# A search among crystals of space group Cc for a chosen formation energy

Among 16 crystals of space group Cc, one was sought whose formation energy came to -0.56 eV/atom, to within 0.07 eV/atom. The candidates were calculated one by one with MACE-MPA-0, using MACE 0.3.16. The mean nearest-neighbour distance of each candidate was known from earlier calculations and is listed in the following table.

```
candidate   mean nearest-neighbour distance (Å)
Lu4NbAlO10                               1.9357
Ge2CSO                                   1.9172
Al2Ga2CO4                                1.8314
Ag2PbTe3                                 2.7990
ScAlInN3                                 1.9793
Al2GaSb3                                 2.6839
Ga3AsP2                                  2.3971
MgZn2O3                                  1.9911
AlGaInAs3                                2.5073
Ge2PNO                                   1.9272
FeCoB2                                   1.9546
NiPd3Ge4                                 2.4756
Si3Ge4Sn                                 2.4396
AlIn2As3                                 2.5455
MgAgAsS3                                 2.3767
SiGeCSO                                  1.8247
```

In choosing among the candidates, use was made of earlier results for crystals of space group Cc: those with a larger mean nearest-neighbour distance had mostly shown a higher formation energy.

The first candidate was MgZn2O3, whose formation energy came out at -1.97 eV/atom.

Since the result was too low, the search moved to AlGaInAs3, a crystal with a larger mean nearest-neighbour distance of 2.5073 Å. Its value was -0.35 eV/atom.

A straight line through the two most recent results met the target at a mean nearest-neighbour distance of about 2.4404 Å. Since Si3Ge4Sn came nearest with 2.4396 Å, it was taken next and gave 0.06 eV/atom.

With Si3Ge4Sn, the search moved away from the target, contrary to the rule of thumb. The mean nearest-neighbour distance clearly did not account for everything, and the search continued. Since the result was too high, the search moved to MgAgAsS3, a crystal with a smaller mean nearest-neighbour distance of 2.3767 Å. Its value was -0.53 eV/atom.

It was thus the crystal that had been looked for, with a result matching the target of -0.56 eV/atom.